Finding a wanted density among crystals that contain calcium

Among 12 crystals that contain calcium, I wanted to find one with a density of 5.72 g/cm³, allowing 0.08 g/cm³. Rather than calculating all of them, I computed the density with r2SCAN+D3(BJ) in GPAW 26.7.0 for one candidate after another. I list here the mean atomic mass of the candidates, a quantity already available for all of them.

```
candidate    structure  mean atomic mass (u)
CaMg2Cl6          C2/m                 33.49
Ca2H2BrCl         P4mm                 32.92
CaZn2P2          P-3m1                 46.56
CaC2            I4/mmm                 21.37
CaB6             Pm-3m                 14.99
CaMg2Bi2         P-3m1                101.33
Ca4Li5Al3         P2/m                 23.00
CaAl2      cubic Laves                 31.35
CaO          rock salt                 28.04
CaMg2As2         P-3m1                 47.71
SrCaO2           P-6m2                 39.92
Ca3AsP            Pmm2                 45.23
```

My choice is guided by earlier results for crystals that contain calcium, in which those with a higher mean atomic mass mostly also show a higher density.

The first candidate is CaC2, with a density of 2.26 g/cm³. Too low. The next choice is therefore CaMg2As2, with a higher mean atomic mass of 47.71 u. Its result is 3.46 g/cm³. On a linear estimate, the target corresponds to a mean atomic mass of about 97.32 u. Among the candidates not yet tried, CaMg2Bi2 is closest with 101.33 u. Its result is 5.70 g/cm³. This is the crystal I was looking for, so the search ends here, after three runs.